At which pressure does the minimum optical phonon frequency of YCd3 (Fm-3m) reach 99.0 cm⁻¹, within 0.7 cm⁻¹? PBEsol calculations in VASP answer this. Only 0, 1, 2, 3 and 4 GPa are available as settings for the runs.

At 2 GPa, the first calculation yields 106.1 cm⁻¹. Since the value is too high and the direction unknown, we add a run at 0 GPa. It returns 98.9 cm⁻¹. We accept this result, since it falls within the tolerance around the target 99.0 cm⁻¹. The search ends after two runs. Between the runs, an interpolation places the exact value of 99.0 cm⁻¹ near 0.03 GPa.